## Finding the shear strain between [1-100] and [0001] that gives Sc3Al2N5 (R-3m) a chosen band gap

For Sc3Al2N5 (R-3m), the band gap depends on the shear strain between [1-100] and [0001]. The search seeks a band gap of 0.356 eV, within 0.006 eV. The calculations use Quantum ESPRESSO 7.5 with PBEsol. Runs can be made at 0, +1.5, +3 and +4.5 % only.

The first run, at 0 %, gives 0.396 eV.

A result that is too high at an extreme setting leaves settings on one side only. The search therefore continued with +1.5 %. This run gave 0.367 eV.

The target is still further on. The next run is made at +4.5 %. It gives 0.311 eV.

The runs at +1.5 % and +4.5 % enclose the target. The next run, at +3 %, gives 0.339 eV.

The results for +1.5 % and +3 % lie on either side of the target of 0.356 eV. These two settings are neighbours, so no setting between them is available. Neither result is within the tolerance. The nearer one is +1.5 %, at 0.367 eV. A straight line between them gives about +2.1 %.